There are 12 films with (11-20) faces that contain bismuth to choose from. We want one with an ionisation energy of 4.193 eV, give or take 0.100 eV. Each candidate is calculated in turn with PBEsol in GPAW 26.7.0. Past calculations have worked out the mean nearest-neighbour distance for each of these crystals. The table below collects them.

```
candidate,crystal structure,film,mean nearest-neighbour distance (Å)
KBiS2(11-20),R-3m,10.2 Å,2.802
AgBiS2(11-20),R-3m,6.2 Å,2.433
CsBiBrF5(11-20),–,"8 Å, Br at the surface",2.220
NaBiTe2(11-20),R3m,5.2 Å,2.878
In2BiP(11-20),R3m,8.8 Å,2.631
Al2BiAs(11-20),R3m,8.5 Å,2.528
SrZrBi2(11-20),R-3m,4.3 Å,2.994
AlGaBi2(11-20),P3m1,8.9 Å,2.721
In4BiSbP2(11-20),–,"9 Å, Bi at the surface",2.608
BaLiBi(11-20),P-6m2,12.1 Å,2.981
AlInBiP(11-20),R3m,8.6 Å,2.493
CsBiF6(11-20),R-3,12.0 Å,2.144
```

A rule of thumb guides the next pick. In earlier results for films with (11-20) faces that contain bismuth, those with a larger mean nearest-neighbour distance mostly have a lower ionisation energy.

In2BiP(11-20) comes first. It gives 4.548 eV.

That is too high. So the next crystal should have a larger mean nearest-neighbour distance. We pick AlGaBi2(11-20), with 2.721 Å. It gives 4.489 eV.

To bring the value down, we need a larger mean nearest-neighbour distance. KBiS2(11-20) has 2.802 Å and gives 4.374 eV.

A linear estimate puts the ideal mean nearest-neighbour distance at about 2.929 Å. Among those left, NaBiTe2(11-20) is nearest with 2.878 Å. It gives 5.281 eV.

The result for NaBiTe2(11-20) moved away from the target, against the rule of thumb. So the mean nearest-neighbour distance is not all that counts. The search goes on. To bring the value down, we need a larger mean nearest-neighbour distance. SrZrBi2(11-20) has 2.994 Å and gives 4.182 eV.

This is the crystal the search was looking for.